**Searching crystals of space group R3m that contain nitrogen for a target elastic constant C44**

MACE-MPA-0 calculations in MACE, one candidate at a time, are used to find which of 10 crystals of space group R3m that contain nitrogen has an elastic constant C44 of 24.81 GPa to within 4.00 GPa. The candidates and their volumes per atom, as found in earlier calculations, are as follows.

| candidate | volume per atom (Å³) |
|---|---|
| TiMoCN | 9.9 |
| Y2ScGaN4 | 12.6 |
| ZrVSiN | 13.6 |
| Al5P4N | 18.6 |
| ZrMoCN | 11.3 |
| Y2Sc2AlN5 | 12.2 |
| HfMoCN | 11.0 |
| ZrAlCN | 11.1 |
| Sc3In2N5 | 15.3 |
| Ga7SbAs3N3 | 18.7 |

Earlier results for crystals of space group R3m that contain nitrogen show that those with a larger volume per atom mostly have a lower elastic constant C44. This guides the choice of the next candidate.

Starting with ZrVSiN: 50.49 GPa.

The result is too high. Moving to a larger volume per atom, Sc3In2N5 at 15.3 Å³ gives 35.53 GPa.

To bring the value down, Al5P4N is chosen for its larger volume per atom (18.6 Å³). Result: 38.32 GPa.

Al5P4N does not follow the trend in volume per atom and moves away from the target. Proceeding with the remaining candidates. To bring the value down, Ga7SbAs3N3 is chosen for its larger volume per atom (18.7 Å³). Result: 26.29 GPa.

This crystal is the one that was looked for, and the search ends.